Tuning the volume per atom of MgIn (P4/mmm) by strain along [001] under uniaxial stress

To find the strain along [001] under uniaxial stress that brings the volume per atom of MgIn (P4/mmm) to 23.43 Å³ (within 0.01 Å³), a series of LAK calculations was run in VASP. Only the following settings can be checked: -1.5, -1, -0.5 and 0 %.

The first run, at 0 %, gives 23.53 Å³. Current result: too high. It is known that stretching a crystal usually gives it more volume. That points to -1 %, which gives 23.43 Å³. Since this is within tolerance, the search ends after two runs.